The lattice parameter a of Ni2SBr2O (Pmm2) as a function of pressure: work so far

We want to find the pressure at which the lattice parameter a of Ni2SBr2O (Pmm2) comes to 3.284 Å, to within 0.001 Å, using rev-vdW-DF2 calculations in VASP. The setup allows runs at 0, 1.5, 3 and 4.5 GPa only, and nothing in between.

The search begins at 0 GPa, with a result of 3.300 Å. Our current value was too high. Physics helps here: pressure usually shortens the lattice parameters. That fixes the side of the next setting, 1.5 GPa, and the run there gave 3.292 Å.

Drawing a straight line through the last two results puts the target at roughly 3.0 GPa. The next run was therefore at 3 GPa, the nearest available setting, and gives 3.283 Å. That result falls inside the tolerance, and the search ends after three runs.